The aim is to find the strain along [0001] under uniaxial stress at which the uniaxial stress of HfV4C3 (P6_3/mmc) reaches 6.62 GPa, within 0.70 GPa. Calculations with r2SCAN in VASP 6.6.1 are used to answer this. At settings other than -2, -1, +1 and +2 %, no runs could be done.

The first run, at -2 %, gives -7.04 GPa.

Up to this point the value was too low. It is known that more stretching needs more tensile stress, so the search moved to +1 % and obtained 3.37 GPa.

A linear estimate from the last two runs puts the target at about +1.9 %, so the next run is at +2 %, the nearest setting available. It gives 6.59 GPa.

The result lies close enough to 6.62 GPa to count as a match, and the search stopped here.

The complete set of runs, in the order in which they were made, is shown in the table below.

```
strain (%)  uniaxial stress (GPa)
-2                          -7.04
1                            3.37
2                            6.59
```